The aim is to find which of 9 sheets that contain selenium has an electron affinity of 4.145 eV to within 0.040 eV. Candidates are taken one at a time and calculated with rVV10 in VASP.

From earlier calculations, the band gap of each candidate is already known. The values are listed below.

```json
[
  {"candidate": "Zr2SeS3", "form": "single layer", "band gap (eV)": 0.8},
  {"candidate": "GeSnSb4Se8", "form": "single layer", "band gap (eV)": 0.4},
  {"candidate": "SbSe2", "form": "single layer", "band gap (eV)": 1.0},
  {"candidate": "Cr2SiGeSe6", "form": "2 layers", "band gap (eV)": 0.8},
  {"candidate": "Bi4Se3S3", "form": "single layer", "band gap (eV)": 1.0},
  {"candidate": "HfSe2", "form": "single layer", "band gap (eV)": 0.7},
  {"candidate": "MgPSe3", "form": "2 layers", "band gap (eV)": 1.9},
  {"candidate": "AsSe2", "form": "single layer", "band gap (eV)": 1.4},
  {"candidate": "MoSe2", "form": "2 layers", "band gap (eV)": 1.1}
]
```

In sheets that contain selenium, as earlier results show, the electron affinity mostly decreases as the band gap becomes larger. This served as our guide in the search.

We start with Bi4Se3S3, which gives 4.487 eV. Since the value is too high, the next choice is AsSe2, with a larger band gap of 1.4 eV. Its result is 3.905 eV. A linear estimate from the last two results gives a band gap of about 1.2 eV. The closest remaining candidate is MoSe2, at 1.1 eV. It gives 4.132 eV. This is the crystal we were looking for, so the search ends here.